**Searching films with (110) faces that contain antimony for a chosen surface energy**

Among 9 films with (110) faces that contain antimony, which has a surface energy of 1.68 J/m²? We accept a deviation of 0.04 J/m². The surface energy comes from PBE calculations in the unnamed plane-wave code, one candidate at a time. The table below shows the mean nearest-neighbour distance of each candidate, as found in earlier calculations.

```
candidate        crystal structure    film  mean nearest-neighbour distance (Å)
GaSb(110)              zinc blende  13.2 Å                               2.6786
YPtSb(110)            half-Heusler  11.5 Å                               2.7891
NbRuSb(110)           half-Heusler   4.4 Å                               2.4674
ZnCdSb4(110)                  F222   6.9 Å                               2.7520
Sb4Te3Se3(110)                C2/m   7.0 Å                               2.7060
BaSrPt2Sb6(110)               Amm2   5.3 Å                               2.7998
Li2PtSb(110)                 F-43m   9.0 Å                               2.6344
InSb(110)              zinc blende   9.4 Å                               2.8572
LaSb2(110)                    Cmce   4.5 Å                               3.0152
```

Earlier results for films with (110) faces that contain antimony link the two properties: a larger mean nearest-neighbour distance usually means a lower surface energy. We use this to choose.

Starting with Sb4Te3Se3(110), we obtain 0.13 J/m². This lies below the target. We move to a smaller mean nearest-neighbour distance and pick Li2PtSb(110) (2.6344 Å). It gives 0.59 J/m². The result falls short of the target, so a smaller mean nearest-neighbour distance is needed. NbRuSb(110) has 2.4674 Å and gives 1.68 J/m². That matches the target of 1.68 J/m². The search ends here.